# The mean nearest-neighbour distance of crystals of space group P-6m2 and the search for a target value

The question was which of 9 crystals of space group P-6m2 would reach a mean nearest-neighbour distance of 3.0705 Å, to within 0.0300 Å. To answer it, the mean nearest-neighbour distance was calculated for one candidate after another with PBE, using VASP.

Before the search began, the mean atomic mass of each candidate was known. It is given below.

| candidate | mean atomic mass (u) |
|---|---|
| Li6AsP | 18 |
| Sc5GaN6 | 32 |
| Al2Ni7Si2 | 47 |
| HfWSi2 | 105 |
| Be3InAs2P | 46 |
| Hf6GaSn | 157 |
| GaIn6Sb | 110 |
| Ti2Co2SiGe | 52 |
| La4P2S3 | 79 |

The choice was guided by earlier results for crystals of space group P-6m2, in which a higher mean atomic mass was mostly found together with a larger mean nearest-neighbour distance.

The first calculation was for La4P2S3, and the result was 2.8731 Å.

To bring the value up, a candidate with a higher mean atomic mass was needed. The choice was HfWSi2, at 105 u, and its result was 2.6192 Å.

Against the rule of thumb, HfWSi2 took the result further from the target. The mean atomic mass was clearly not the only thing that counted, and the search went on. Because the result was too low, the search turned to a higher mean atomic mass. Hf6GaSn, with a mean atomic mass of 157 u, gave 3.0796 Å.

This matched the target of 3.0705 Å, and the search was stopped.